The aim is to find, among 13 films with (001) faces, one with an ionisation energy of 4.516 eV (tolerance 0.100 eV). Candidates are calculated one by one using HSE06 in VASP. Structures were taken as relaxed with PBEsol prior to the calculations reported here.

Values of band gap from earlier calculations are listed for every candidate below.

```
candidate	crystal structure	film	band gap (eV)
Ag2Te(001)	P2_1/c	15.2 Å	0.327
SnF2(001)	P4_12_12	6.1 Å	3.976
CdAs(001)	Pbca	8.0 Å	1.461
BiAsO4(001)	I4_1/a	5.8 Å	4.010
Mg2Cd3O5(001)	–	12 Å, Mg at the surface	1.804
GeO2(001)	rutile	7.2 Å	2.302
CsAgCl2(001)	–	14 Å, Ag at the surface	3.556
InS(001)	Pnnm	5.9 Å	1.288
ZrTiO4(001)	P2/c	7.6 Å	3.973
InAgCl2(001)	–	9 Å, Ag at the surface	2.961
AgCl(001)	–	8 Å, Ag at the surface	2.540
PbF2(001)	–	8 Å, Pb at the surface	5.688
Ti2SeO3(001)	–	9 Å, Se at the surface	2.725
```

The choice was guided by earlier results for films with (001) faces: where the band gap is larger, the ionisation energy is mostly higher as well.

Mg2Cd3O5(001) is calculated first and gives 5.928 eV.

The value is above the target, so Ag2Te(001) is chosen for its smaller band gap of 0.327 eV. Its result is 4.511 eV.

The result lies within the tolerance, which makes this the crystal being looked for.